This search asks at which biaxial strain in the (11-20) plane the mean nearest-neighbour distance of Ga2InP3 (P3m1) reaches 2.376 Å, within 0.003 Å. PBE calculations in the unnamed plane-wave code answer it. Runs exist only at the following settings: -3.6, -2.4, -1.2 and 0 %.

Starting at 0 %, the calculation gives 2.411 Å. The current value is too high, and stretching a crystal usually moves its atoms apart. The search therefore continues with −2.4 %, where it finds 2.374 Å. The target, 2.376 Å, is reached within the tolerance, and the search stops. Interpolating the results, we estimate that exactly 2.376 Å occurs at about −2.27 %.